The question for AlAg6Sb (Pmm2) is this: at which strain along [010] under uniaxial stress does its volume per atom come to 18.611 Å³, within 0.004 Å³? Calculations with PBE in VASP 6.6.1 will tell us. In answering this, we are restricted to the settings at which a run can be made, namely -1, 0, +1 and +2 %.

The first run, at 0 %, gives 18.557 Å³. To correct a value that is too low, we use the fact that stretching a crystal usually gives it more volume. It points to +2 % as the next setting, for which we find 18.609 Å³. That falls within the tolerance, so no further runs are needed, and the search is complete after two runs.